This search looks for the biaxial strain in its plane that gives CuTe2Cl (single layer) a film height of 2.57 Å, within 0.01 Å. All runs use PBEsol in VASP. Only a fixed set of settings is available for runs, namely 0, +1.2, +2.4 and +3.6 %.

The first result, at 0 %, is 2.78 Å. The first run already used the setting at one end of the range, and the result came out too high. That leaves only the settings on one side, so the next run uses +2.4 %, which gives 2.64 Å. The last two runs, joined by a straight line, point to about +3.6 %. So we take +3.6 %, the closest available setting, which gives 2.57 Å. That lands within the tolerance, so we are done after three runs.